Using the unnamed code at the PBEsol level, we search for the pressure that brings the lattice parameter c of NiPt3Si3Ge (Pm) to 5.854 Å within 0.004 Å. Within this study, simulations are restricted to 0, 2.5, 5 and 7.5 GPa.

Initially, at 0 GPa, the value is 5.905 Å. Because pressure usually shortens the lattice parameters, a result that is too high points to 2.5 GPa as the next setting. This run gives 5.878 Å.

Following a straight line through the latest pair of runs points to roughly 4.7 GPa. The calculation at 5 GPa returns 5.853 Å. This value is within the tolerance, and the search stops here after three runs.